A search was made among 12 films that contain bromine for an electron affinity of 4.35 eV, within 0.10 eV, with each candidate calculated in turn using HSEsol in VASP. The atomic positions and cell shapes were taken from an earlier relaxation with PBEsol. The following table records the band gap of the candidates, taken from calculations made earlier.

```
candidate	crystal structure	film	band gap (eV)
Na2Ag5Br7(110)	–	14 Å, Na at the surface	2.5
Sc2BiBrO4(101)	P4/mmm	7.2 Å	3.9
Sc2BiSeBrO3(101)	–	7 Å, Se at the surface	3.5
LiCrPBr(11-20)	P3m1	7.0 Å	0.9
KBrO3(11-20)	R3m	11.8 Å	5.5
Na4H2BrCl(11-20)	–	7 Å, Br at the surface	4.3
AgBr(110)	–	14 Å, Ag at the surface	1.9
LiCuBr2(100)	Pmn2_1	8.0 Å	3.7
Ge4Br(111)	–	13 Å, H-capped, Br at the surface	0.8
Ca2BrF3(010)	–	7 Å, Br at the surface	6.5
Sc2BiSBrO3(101)	–	7 Å, S at the surface	3.9
Rb2Ag5Br7(110)	–	14 Å, Rb at the surface	1.8
```

In earlier results for films that contain bromine, crystals whose band gap was larger mostly had a smaller electron affinity. Candidates were chosen with this in mind. Starting with Sc2BiSBrO3(101), the calculation gave 3.31 eV. To raise the result, a candidate with a smaller band gap was selected, namely Na2Ag5Br7(110) (2.5 eV). It gave 2.95 eV. For Na2Ag5Br7(110), the result moved in the wrong direction, so the band gap alone did not determine the outcome. As the value fell short of the target, the next candidate was Ge4Br(111), whose band gap was smaller at 0.8 eV. The result was 5.06 eV. A linear estimate based on the last two results gave a band gap of about 1.4 eV. The candidate Rb2Ag5Br7(110), with 1.8 eV, was closest and resulted in 0.99 eV. By a linear estimate from the two latest results, the target corresponds to a band gap of about 1.0 eV. The closest remaining candidate, LiCrPBr(11-20) at 0.9 eV, yielded 4.39 eV. This crystal matched the target of 4.35 eV, and the search ended after five runs.